Setting the change in volume per atom of NbAl6W (P4/mmm) through the pressure

For NbAl6W (P4/mmm), the pressure is sought at which the change in volume per atom comes to -7.014 % within 0.300 %. The runs use r2SCAN in the unnamed code. Calculations are available only at the following settings: 4, 8, 12 and 16 GPa.

The search begins at 8 GPa, with a result of -4.824 %. The value is too high. With only one run the direction is unknown, so a second run follows at 16 GPa, giving -8.699 %. A straight line through the last two runs reaches the target at about 12.5 GPa. The nearest available setting, 12 GPa, gives -6.857 %. The value falls inside the tolerance around the target, -7.014 %, and the search ends.